**Exercise: finding a target maximum zone-centre phonon frequency without LO shift among crystals that contain tungsten**

Among 12 crystals that contain tungsten, which one has a maximum zone-centre phonon frequency without LO shift of 807.97 cm⁻¹, to within 20.00 cm⁻¹? Each candidate is calculated in turn with HSE06, using the unnamed code.

The table below lists the mean nearest-neighbour distance of every candidate, taken from earlier calculations.

\begin{tabular}{lrr}
\hline
candidate & structure & mean nearest-neighbour distance (Å) \\
\hline
BaW2O6 & C2/m & 1.980 \\
TaAl10W & P312 & 2.756 \\
BaW2Se6 & C2/m & 2.538 \\
W3Mo2C5 & P-6m2 & 2.184 \\
AlWS4 & C2/m & 2.312 \\
IrWO4 & Cmmm & 1.957 \\
Au4W & I4/m & 2.816 \\
Nb4W5 & P-3m1 & 2.737 \\
Ta2IrW & Heusler & 2.767 \\
TaW5Mo2 & I4/mmm & 2.744 \\
TiAl10W & P312 & 2.761 \\
WMoS6 & P4/n & 2.137 \\
\hline
\end{tabular}

Previous work on crystals that contain tungsten shows that a larger mean nearest-neighbour distance mostly comes with a lower maximum zone-centre phonon frequency without LO shift, which gives us a sensible order in which to try the candidates.

The search begins with WMoS6, for which the result is 587.54 cm⁻¹. To bring the value up, we pick a crystal with a smaller mean nearest-neighbour distance: IrWO4, at 1.957 Å. This gives 805.24 cm⁻¹. As this falls within the tolerance, the search ends with this crystal, after two runs in total.